On the choice of strain along [001] under uniaxial stress for a given maximum zone-centre phonon frequency without LO shift of PbTiO3 (P4mm)

Calculations with PBEsol, performed in VASP, are used to determine the strain along [001] under uniaxial stress at which the maximum zone-centre phonon frequency without LO shift of PbTiO3 (P4mm) equals 638.7 cm⁻¹ to within 2.0 cm⁻¹. Calculations are available only at the following settings: -3.6, -2.4, -1.2 and 0 %.

The first run, at −2.4 %, gives 624.0 cm⁻¹. This is below the target, and a single run does not show in which direction to move. A second run is therefore made at −3.6 %, giving 610.1 cm⁻¹. Drawing a straight line through the two most recent points, one expects the target at roughly −1.1 %. The run at −1.2 %, the nearest available setting, gives 638.8 cm⁻¹. This value satisfies the tolerance, and the search therefore ends.